## Worked example: which biaxial strain in the (0001) plane yields the wanted volume per atom for Sc2AlGaO6 (P-6m2)

The task is to find the biaxial strain in the (0001) plane that brings the volume per atom of Sc2AlGaO6 (P-6m2) to 10.08 Å³, within 0.02 Å³. Each run is a calculation with LDA in VASP 6.6.1. The calculations are limited to the settings -3, -2, -1 and 0 %.

The first run is at 0 %. It gives 10.40 Å³.

The value so far is too high. We know that stretching a crystal usually gives it more volume. This tells us which side to search. The next setting is -1 %, and it gives 10.29 Å³.

From the last two points, a straight line predicts the target at roughly -2.9 %. We choose -3 %, which is closest. The result is 10.07 Å³.

The result agrees with the target 10.08 Å³ within the tolerance. We stop after three runs.